# Adjustment of shear strain between [11-20] and [1-100] to obtain a given minimum direct gap in MgTe (wurtzite)

For MgTe (wurtzite), the shear strain between [11-20] and [1-100] is sought at which the minimum direct gap equals 2.353 eV, with a tolerance of 0.007 eV. The values are obtained from calculations with PBEsol in VASP. The set of permitted settings comprises 0, +1.5, +3 and +4.5 % and nothing beyond these.

A first calculation is carried out at 0 % and returns 2.386 eV. The search began at the edge of the range of settings, where the computed value proved too high. All remaining candidates lie on a single side, and among them +3 % is examined next, with a result of 2.341 eV.

Drawing a straight line through the two most recent runs gives an estimate of about +2.2 %. Of the available settings, +1.5 % lies nearest, and the run there gives 2.375 eV. Although the results for the adjacent settings +1.5 % and +3 % enclose the target of 2.353 eV, both lie outside the tolerance. Of the two, +3 % gives the closer value, 2.341 eV. On a linear interpolation the target would be reached at about +2.5 %.

The table that follows lists each run in the order in which it was made.

```json
[
  {"strain (%)": 0, "minimum direct gap (eV)": 2.386},
  {"strain (%)": 3, "minimum direct gap (eV)": 2.341},
  {"strain (%)": 1.5, "minimum direct gap (eV)": 2.375}
]
```